We look for a crystal with an effective hole mass of 0.18 mₑ, give or take 0.02 mₑ, among 10 crystals of space group R3m that contain sulfur. The calculations use LDA in SIESTA 5.4.2 and are done for one candidate at a time. For each candidate, the band gap is available from earlier calculations, as listed here.

```
candidate   band gap (eV)
Zn2TeS                0.3
Ga4TeSe2S             0.5
B2CS                  0.8
Mg5Se2S3              2.7
Cd2SnPb2S5            0.5
MgPbS2                1.1
Zn5Te2SeS2            0.3
Al2SeS                1.1
InBi2SbS6             0.4
Cd5Se4S               0.6
```

For crystals of space group R3m that contain sulfur, earlier results suggest that the effective hole mass tends to be larger when the band gap is larger. We let this guide the search.

A calculation for Ga4TeSe2S comes first and yields 0.21 mₑ. We are above the target, so we move to Zn2TeS, with a smaller band gap of 0.3 eV. Its result is 0.19 mₑ. We have found the crystal we were looking for, which ends the search.